Which pressure gives ZrTiN2 (P4/mmm) the volume per atom we want?

The task is to find the pressure at which ZrTiN2 (P4/mmm) has a volume per atom of 10.98 Å³, within 0.01 Å³, using PBE calculations in CP2K. Runs are possible at 0, 1.5, 3 and 6 GPa, and at no other settings.

A first calculation is made at 0 GPa. It returns 11.11 Å³.

It is well established that pressure lowers the volume per atom. Given that the current value is too high, 1.5 GPa is the natural next choice, and it yields 11.04 Å³.

Drawing a straight line through the last two results points to roughly 2.8 GPa. The closest setting on offer, 3 GPa, yields 10.98 Å³.

That is within the tolerance, so the search ends after three runs.